To find which of 11 crystals that contain oxygen reaches an effective electron mass of 0.561 mₑ (within 0.020 mₑ), candidates were run one by one with PBEsol in SIESTA. Earlier calculations give the minimum direct gap for every candidate, as listed below.

```
candidate      structure  minimum direct gap (eV)
Ba4ZrTiSn2O12     I4/mmm                      1.8
LuGaO3              C2/m                      2.6
ScAlO3            P4/mbm                      2.2
MgZn4O5             C2/m                      1.8
Mg4ZnO5             I4/m                      3.8
MgZnO2                Pm                      1.7
LiBiO3               R-3                      1.0
SiGe3O8               C2                      3.8
Sr2HfSnO6           I4/m                      4.1
ScAlCu2O4           C2/m                      2.1
Ba2ZrPbO6          Fm-3m                      2.0
```

Among crystals that contain oxygen, a larger minimum direct gap has mostly gone with a larger effective electron mass in earlier results, and the search uses this as a guide.

1. Starting with ScAlCu2O4 gives an effective electron mass of 0.620 mₑ.
2. With the result too high, the search moves to MgZnO2, whose minimum direct gap is 1.7 eV, a smaller value. It yields 0.244 mₑ.
3. Drawing a straight line through the last two points places the target near a minimum direct gap of 2.0 eV. Ba2ZrPbO6 (2.0 eV) is nearest among those left and gives 0.355 mₑ.

After three runs, the search ends without a candidate. The guiding rule and the data collected place the required minimum direct gap between 2.0 eV and 2.1 eV, and no remaining untried candidate lies there. Closest result: ScAlCu2O4, with 0.620 mₑ.